We look for the biaxial strain in the (001) plane that brings the in-plane stress of CaMnFeP2 (I-4m2) to −5.5 GPa, allowing a deviation of 0.5 GPa. Each run uses PET-OMat-S in UPET 0.3.1. Only the settings -2, -1, +1 and +2 % are available for the runs, so the answer has to be one of these.

At +1 %, the first calculation gives 2.5 GPa.

It is known that more stretching needs more tensile stress. Since the value so far is too high, this points the search toward −1 %, and that setting gives −2.9 GPa.

A linear estimate based on the last two runs gives about −2.0 %. Running at the nearest setting, −2 %, yields −5.4 GPa.

That result is close enough to −5.5 GPa, and the search stops after three runs.